Using VASP at the r2SCAN+rVV10 level, we search for the biaxial strain in the (001) plane that brings the volume per atom of SiGeSn2 (P-4m2) to 27.65 Å³ within 0.03 Å³. The accessible settings are limited to -1, -0.5, 0, +0.5 and +1 %.

At 0 %, the initial calculation yields 27.79 Å³.

Physical reasoning sets the next step: stretching a crystal usually gives it more volume. As the value is too high, the search continues at -0.5 % and obtains 27.63 Å³. This value is within the tolerance, and the search stops here after two runs.